# A search among crystals that contain gallium for a crystal with a given basal-plane product of resistivity and mean free path

Which of 9 crystals that contain gallium has a basal-plane product of resistivity and mean free path of 10.179 ×10⁻¹⁶ Ω m², within 0.300 ×10⁻¹⁶ Ω m²? We answer this by calculating one candidate at a time with r2SCAN in VASP. Earlier calculations already give the volume per atom for every candidate. These values are collected in the following table.

```
candidate	volume per atom (Å³)
TiGa2 (I4/mmm)	15.99
SrGa2 (P6/mmm)	25.64
NbGaRhRu (P4mm)	14.68
GaAu (P4/nmm)	17.59
Sc2GaAg (P4/mmm)	19.46
YGa2 (P6/mmm)	20.83
Sc2ZnGa (P4/mmm)	18.53
LaGa2 (P6/mmm)	23.89
Sc2GaC2 (I4/mmm)	13.82
```

For crystals that contain gallium, earlier results indicate that the basal-plane product of resistivity and mean free path is mostly larger when the volume per atom is larger. The next candidate is chosen with this in mind.

The first candidate is Sc2GaAg. Its basal-plane product of resistivity and mean free path comes out as 12.427 ×10⁻¹⁶ Ω m². That is too high, so a crystal with a smaller volume per atom is next: GaAu, with a volume per atom of 17.59 Å³. It gives 11.865 ×10⁻¹⁶ Ω m². We are above the target and go to a smaller volume per atom: the calculation for NbGaRhRu, with a volume per atom of 14.68 Å³, yields 10.347 ×10⁻¹⁶ Ω m². Hence this crystal is the one we set out to find, and the search ends.